Searching crystals that contain nitrogen for a target mean nearest-neighbour distance

Search over 15 crystals that contain nitrogen for a mean nearest-neighbour distance of 1.995 Å within 0.030 Å. Method: LDA in Quantum ESPRESSO, one candidate per run. The table gives the known mean atomic mass for every candidate.

```
candidate	structure	mean atomic mass (u)
Ta2NbCN2	Amm2	82
Al2PN	Pmn2_1	25
BN	wurtzite	12
Sc2AlGa2InN6	C2	38
Sc5InN6	P-3m1	35
Ti4NbN5	R-3m	35
YGaN2	P3m1	47
CaCN2	R-3m	20
KTiCuN2	P-4m2	36
ZrNb5N6	R32	53
HfMoCN	P3m1	75
Ga3AsPN	P3m1	55
Y3In5N8	Cmm2	60
TiVCN	P4/mmm	31
InAlN2	R-3m	42
```

Earlier results for crystals that contain nitrogen show that those with a higher mean atomic mass mostly have a larger mean nearest-neighbour distance. This guides the choice.

First: Ga3AsPN, giving 2.159 Å.

Above the target, so a lower mean atomic mass is needed: InAlN2, at 42 u, gives 2.119 Å.

To come down, the search turns to a lower mean atomic mass: TiVCN (mean atomic mass 31 u) yields 2.053 Å.

The last two results, joined by a straight line, point to a mean atomic mass near 21 u. CaCN2, at 20 u, comes nearest and gives 1.522 Å.

Below the target, so a higher mean atomic mass is needed: Al2PN, at 25 u, gives 1.999 Å.

This crystal is therefore the answer, found after five runs.